## Searching crystals of space group I-42m for a target formation energy

The goal is to find, among 15 crystals of space group I-42m, one with a formation energy of -0.5425 eV/atom ± 0.0400 eV/atom. Each candidate is calculated with r2SCAN in GPAW. Known values of volume per atom from earlier calculations are collected here for all candidates.

\begin{tabular}{lr}
\hline
candidate & volume per atom (Å³) \\
\hline
ZnAg2PbS4 & 23.64 \\
Li2MgGeSe4 & 24.14 \\
CaTi2PbO6 & 11.76 \\
Cu2HgSnS4 & 21.46 \\
Au2HgSiTe4 & 30.95 \\
In2CdSnAs4 & 28.30 \\
CdCu2SnSe4 & 24.59 \\
CdAu2GeTe4 & 31.51 \\
CdCu2GeTe4 & 28.53 \\
CdAg2GeTe4 & 32.05 \\
Ag3PS4 & 21.81 \\
NbV8MoSi6 & 13.51 \\
Cu2HgCl4 & 24.03 \\
Au3PS4 & 21.30 \\
ZnAg2SiS4 & 20.80 \\
\hline
\end{tabular}

Previous results for crystals of space group I-42m show volume per atom and formation energy rising together in most cases, with a larger volume per atom usually paired with a higher formation energy. This guides the selection.

For CdAu2GeTe4, the first candidate, the calculated formation energy is -0.1608 eV/atom. Too high. The next candidate, In2CdSnAs4, has a smaller volume per atom of 28.30 Å³ and gives -0.3027 eV/atom. A straight line through the two latest results suggests a volume per atom of about 22.88 Å³. The next run is for ZnAg2PbS4, at 23.64 Å³, and gives -0.3802 eV/atom. A linear estimate from the last two results points to a volume per atom near 13.88 Å³. The closest remaining candidate is NbV8MoSi6, at 13.51 Å³, with a result of -0.5494 eV/atom. With this result, the sought crystal is found and the search is complete.